## Biaxial strain in the (001) plane as a control on the volume per atom of NiSi3P4 (I-42m)

The task: find the biaxial strain in the (001) plane at which NiSi3P4 (I-42m) has a volume per atom of 15.997 Å³, within 0.040 Å³. We calculate with LDA in CP2K. Here the calculation accepts only a few settings, namely -4.5, -3, -1.5 and 0 %.

The first run, at 0 %, gives 16.831 Å³. So far the result is too high. We know that stretching a crystal usually gives it more volume. This points us to -1.5 %, and the run there gives 16.559 Å³.

A linear estimate from the last two runs points to about -4.6 %. We run at -4.5 %, the closest setting we have, and get 16.010 Å³. This result meets the target within the tolerance, and the search ends.